Tuning the volume per atom of Mo (bcc) through the share of Mo replaced by Ta

At which share of Mo replaced by Ta does Mo (bcc) reach a volume per atom of 18.397 Å³, within 0.100 Å³? This is answered with PBE calculations in SIESTA 5.4.2. Only the settings 0, 25, 50, 75 and 100 % are available for calculation.

Run 1 is at 25 % and gives 16.364 Å³. Too low a value results. A second run at 50 % is made to find the direction and gives 16.908 Å³. The last step went the right way but not far enough. The next run, further on at 75 %, gives 17.575 Å³. A larger step in the same direction is needed. The run at 100 % gives 18.329 Å³. This result matches the target of 18.397 Å³ within the tolerance. The search ends here, after four runs.